The goal is a lattice parameter c of 8.2838 Å for BaZrO3 (I4/mcm), give or take 0.0090 Å. The question is what share of Ba replaced by Ca gets there. We use PBEsol calculations in Quantum ESPRESSO to find out. Runs were possible at a fixed set of settings only. These were 0, 25, 50, 75 and 100 %.

A first calculation at 100 % gives 8.2090 Å. The first run sat at one end of the range of settings, and its value was too low. That leaves only settings on one side. The next run uses 50 %. It gives 8.3583 Å. A linear estimate puts the target at roughly 75 %. We try 75 %, the nearest setting, and get 8.2872 Å. The target is reached, and the search ends after three runs.